We look for the share of Sn replaced by C that brings the volume per atom of Si5Sn (P3m1) to 22.692 Å³, to within 0.300 Å³, calculating with MACE-MPA-0 in MACE. The settings available for the runs were 0, 25, 50, 75 and 100 %, and no others.

The search begins at 75 %, with a result of 18.431 Å³. Since the value is too low and one run leaves the direction open, we add a run at 25 %, giving 21.117 Å³. The direction was right, the step too small. At 0 %, further on, the result is 22.826 Å³. That is close enough to the target of 22.692 Å³, and the search stops after three runs. From interpolation between the runs, exactly 22.692 Å³ corresponds to roughly 2.0 %.

Below is the full list of runs from this part of the work, in chronological order.

| share replaced (%) | volume per atom (Å³) |
|---|---|
| 75 | 18.431 |
| 25 | 21.117 |
| 0 | 22.826 |